Question: which of 13 crystals that contain zirconium has an effective hole mass of 1.33 mₑ, within 0.08 mₑ? We calculate the effective hole mass one candidate at a time, using PBEsol in VASP.

The band gap of every candidate is already known from earlier calculations. Here they are.

```
candidate       structure  band gap (eV)
Zr3SiO8              Pmmm          1.425
ZrSi2GeO8            Cmm2          2.411
Zr3TiS8              Pmm2          0.792
Sr3ZrHfO7            I4mm          3.271
Ce3ZrO8             Pm-3m          1.947
Zr3HfNi4Sn4         P-43m          0.470
Sr2ZrPbO6            Amm2          0.884
ZrIrSb       half-Heusler          1.433
BaSrZrSnO6         P4/mmm          1.968
BaZr2SnO6            Amm2          3.055
Zr4TiSn3O16          Pmm2          1.859
Zr3TiO8             I-42m          3.384
Zr2TiSn3O9           Amm2          1.920
```

Among crystals that contain zirconium, a larger band gap mostly goes with a larger effective hole mass. This comes from earlier results. It helps us pick the next candidate.

For Zr2TiSn3O9, the first candidate, we get 0.51 mₑ. The result is below the target. The next candidate should have a larger band gap. We take BaZr2SnO6, whose band gap is 3.055 eV, and get 2.86 mₑ. A linear estimate from the last two points suggests a band gap near 2.316 eV. The closest remaining crystal is ZrSi2GeO8, at 2.411 eV. The result is 1.70 mₑ. A straight line through the last two results puts the target at a band gap of about 2.206 eV. Of the remaining candidates, BaSrZrSnO6 comes nearest (1.968 eV). It gives 1.35 mₑ. The result is close enough to the target. So this crystal is the one we wanted.